**Search over thickness of a hydrogen-capped film with (110) faces for a wanted minimum direct gap of Sn (diamond)**

It was to be found at which thickness of a hydrogen-capped film with (110) faces the minimum direct gap of Sn (diamond) comes to 1.6 eV, within 0.1 eV. For this, calculations were run with PBEsol in VASP. Runs can only be carried out at the following settings: 4.6, 6.9, 9.3 and 11.6 Å.

First, a run at 9.3 Å was made, giving 0.5 eV. Too low a value was obtained, and one run does not show which way to go. A second run at 11.6 Å gave 0.3 eV. The direction was wrong, so the search turned to the other side, to 6.9 Å, which gave 0.9 eV. The direction was right but the step too short, so the search went on to 4.6 Å, which gave 1.6 eV. This lies within the tolerance, and the search was stopped after four runs.